The aim is a volume per atom of 23.9 Å³ for Ag8SnSe6 (Pmn2_1), within 0.1 Å³, and the biaxial strain in the (001) plane needed for it is determined by calculation (PBE, VASP 6.6.1). Only the settings -1.5, 0, +1.5 and +3 % are available for the runs.

A first run was made at 0 %, giving 24.1 Å³.

It is known that stretching a crystal usually gives it more volume. As the current value is too high, -1.5 % is chosen for the next run, and a value of 23.9 Å³ is obtained.

The value is accepted, since it falls within the tolerance of the target. The search ends after two runs.